# Screening films with (010) faces that contain lead for a target work function

Among 10 films with (010) faces that contain lead, we want one with a work function of 4.5 eV, accepting a deviation of up to 0.1 eV. The candidates are run one by one with PBEsol in the unnamed code.

We start from the mean nearest-neighbour distance of each candidate, which earlier calculations provide:

\begin{tabular}{lrrr}
\hline
candidate & crystal structure & film & mean nearest-neighbour distance (Å) \\
\hline
Ti4Si2GePb(010) & – & 7 Å, Pb at the surface & 2.6188 \\
SiSn2Pb(010) & P2\_1/m & 8.9 Å & 2.6745 \\
SiGe3SnPb2C(010) & Amm2 & 8.3 Å & 2.3746 \\
Si4Ge6SnPb(010) & Cm & 12.2 Å & 2.4595 \\
La3Pb7(010) & Cmmm & 13.0 Å & 3.3346 \\
Si2Ge3Pb(010) & Imm2 & 12.2 Å & 2.4647 \\
SiGe2Pb(010) & Pmn2\_1 & 8.5 Å & 2.4526 \\
SnPb4Se5(010) & R-3m & 6.4 Å & 2.8120 \\
Pb5Se2O8(010) & – & 15 Å, Se at the surface & 2.1993 \\
Pb5S2O8(010) & – & 15 Å, S at the surface & 2.1819 \\
\hline
\end{tabular}

A useful guide comes from earlier results for films with (010) faces that contain lead: where the mean nearest-neighbour distance is larger, the work function is mostly smaller. The first candidate is Pb5S2O8(010), and its work function comes out as 6.0 eV. The result is above the target, which points to a crystal with a larger mean nearest-neighbour distance. Next is SnPb4Se5(010) (2.8120 Å), giving 4.1 eV. Drawing a straight line through the last two results, we expect the target at a mean nearest-neighbour distance of roughly 2.6793 Å. SiSn2Pb(010), with 2.6745 Å, is the nearest remaining candidate and gives 4.5 eV. This crystal is the one we were looking for, so the search stops here.